### Screening crystals that contain titanium for a required mean nearest-neighbour distance

The task is to find which of 12 crystals that contain titanium has a mean nearest-neighbour distance of 2.1079 Å, within 0.0090 Å. The mean nearest-neighbour distance is computed with SevenNet-l3i5 in SevenNet 0.13.0, one candidate at a time.

We already have the mean atomic mass for all candidates, as listed here.

```
candidate          mean atomic mass (u)
TiNbW2C4 (Pmm2)                   69.56
TiTaRu2 (P4/mmm)                 107.74
Lu2TiAlO6 (Fm-3m)                 52.08
Zr2HfTiN4 (Cm)                    58.10
Ti3WO8 (Immm)                     37.95
Ti2SnPbO6 (R32)                   51.76
NaTi2BiO6 (Fm-3m)                 42.37
Zr3TiO8 (I4/mmm)                  37.46
SrTiO3 (P4/mbm)                   36.70
Zr3TiS2O6 (Pm)                    40.14
TiTa2Nb5C4 (P3m1)                 76.86
Hf7TiC5 (Cm)                     104.41
```

For crystals that contain titanium, previous results indicate that the mean nearest-neighbour distance mostly rises with the mean atomic mass: a higher mean atomic mass tends to mean a larger mean nearest-neighbour distance. The choice of candidate follows this trend.

We start with Ti3WO8. It gives 1.9665 Å. That is below the target, so the next candidate should have a higher mean atomic mass: Zr2HfTiN4, whose mean atomic mass is 58.10 u. It gives 2.2353 Å. A straight line through the last two results suggests a mean atomic mass near 48.55 u. Ti2SnPbO6, at 51.76 u, is the nearest remaining candidate and yields 2.1080 Å. This crystal meets the target of 2.1079 Å within the tolerance, so it is the one we were looking for, found after three runs.